The question is which biaxial strain in the (0001) plane brings the band gap of Ga2SeS (R3m) to 2.202 eV within 0.030 eV. It is answered by runs with HSE06@PBE in GPAW. The crystal structures used here were relaxed beforehand with r2SCAN+D3(BJ). Results can be obtained at -1, 0, +1 and +2 % only.

The search starts at +1 %. The result is 1.816 eV.

The result is too low, and one run cannot show the direction. So the next run is at -1 %, which gives 2.183 eV. This lies within the tolerance. The search ends after two runs.